### Selecting from crystals of four elements by effective hole mass

This search aimed to find, among 10 crystals of four elements, one whose effective hole mass came within 0.05 mₑ of 0.24 mₑ. Each candidate was calculated in turn with PW91 using VASP. The crystal structures had been relaxed with PBE before these calculations were made.

Before the search, the minimum direct gap of every candidate was available from earlier work, and these values were tabulated as follows.

\begin{tabular}{lr}
\hline
candidate & minimum direct gap (eV) \\
\hline
Ca2TiSnO6 (P4/mmm) & 2.433 \\
Li2TaAsO6 (R3) & 3.152 \\
Ba2ZrTiO6 (P4/mmm) & 2.267 \\
CsYSO (Pmm2) & 1.503 \\
Al2GaInN4 (P-4m2) & 1.637 \\
LuYGa2O6 (P4/mmm) & 3.011 \\
MgPb4Te2Se3 (R3m) & 0.648 \\
Al2GaInP4 (P-4m2) & 1.640 \\
Al2GaInSb4 (P-4m2) & 0.296 \\
GePb4Te2Se3 (Cm) & 0.473 \\
\hline
\end{tabular}

For crystals of four elements, a larger minimum direct gap had mostly coincided with a larger effective hole mass in earlier results, so candidates were selected with this in mind.

The calculation for Li2TaAsO6, the first candidate, gave 2.30 mₑ. Since the result was too high, the next candidate was chosen with a smaller minimum direct gap. This was Al2GaInSb4 (0.296 eV), which gave 0.06 mₑ. From the last two results, a straight line suggested a minimum direct gap of about 0.526 eV. Among those left, GePb4Te2Se3 was nearest at 0.473 eV, and its result was 0.21 mₑ. The search therefore ended with this crystal, which came within the tolerance of the target.